**Finding a crystal with a chosen ionisation energy among films that contain antimony**

Which of these 15 films that contain antimony has an ionisation energy of 5.01 eV, within 0.06 eV? The ionisation energy is calculated for one candidate at a time with PBEsol in VASP. From earlier calculations, we already know the band gap of every candidate. The table lists them.

| candidate | crystal structure | film | band gap (eV) |
|---|---|---|---|
| GaInSb2(11-20) | – | 9 Å, Sb at the surface | 0.9 |
| Al2GaInSb2P2(010) | Cm | 10.4 Å | 0.7 |
| CsSbO2(001) | C2/c | 7.1 Å | 2.4 |
| ScNiSb(110) | half-Heusler | 4.3 Å | 0.4 |
| Al2SbP(11-20) | R3m | 4.1 Å | 1.8 |
| Ga4Sb2AsN(11-20) | – | 8 Å, N at the surface | 0.3 |
| GaInSbP(11-20) | R3m | 8.5 Å | 0.9 |
| KCdSb(100) | P4/nmm | 11.9 Å | 0.2 |
| AlInSbP(11-20) | P3m1 | 4.2 Å | 1.7 |
| HgGeSb2(11-20) | R3m | 4.5 Å | 0.4 |
| AlIn2Sb3(11-20) | P3m1 | 4.5 Å | 1.2 |
| Al2InSb3(100) | Imm2 | 4.4 Å | 1.3 |
| Ga2InSbP2(100) | I-4m2 | 8.2 Å | 0.6 |
| In5SbAs3P(11-20) | R3m | 6.5 Å | 0.4 |
| Al2GaSb3(11-20) | P3m1 | 4.4 Å | 1.3 |

The choice is guided by earlier results for films that contain antimony. There, crystals with a larger band gap mostly had a higher ionisation energy.

We start with AlIn2Sb3(11-20) and get 4.94 eV. The value falls short, so we pick Al2InSb3(100), with a larger band gap of 1.3 eV. Its result is 5.04 eV. This is the crystal we were looking for, so the search stops here.